The question was at which biaxial strain in the (100) plane BeCl2 (Ibam) would have an in-plane stress of 0.9 GPa, to within 0.1 GPa. Calculations with r2SCAN+D3(BJ) in the unnamed code were used to answer it. Because runs were possible at -2, -1, +1 and +2 % only, the search was restricted to this set of settings.

At +1 %, the first calculation gave 0.5 GPa. At this point the value was too low. From physics, more stretching needs more tensile stress. Following this, +2 % was run next and gave 0.9 GPa. This was within the tolerance of the target, so the search ended.